**Biaxial strain in the (0001) plane and the density of CaIn2 (P6_3/mmc)**

The runs below seek the biaxial strain in the (0001) plane at which CaIn2 (P6_3/mmc) has a density of 5.663 g/cm³, within 0.020 g/cm³. All of them were carried out with PBEsol in GPAW. Calculations in this data set can be run only at -2.4, -1.2, 0, +1.2 and +2.4 %, and no intermediate settings are available.

The initial run is made at 0 % and gives 5.751 g/cm³. The result up to here was too high. Given that stretching a crystal usually lowers its density, the appropriate next setting was +1.2 %, and it gave 5.652 g/cm³. This is within the tolerance of the target, so the search ended here after two runs. By interpolation between the calculated points, the value would be exactly 5.663 g/cm³ at about +1.07 %.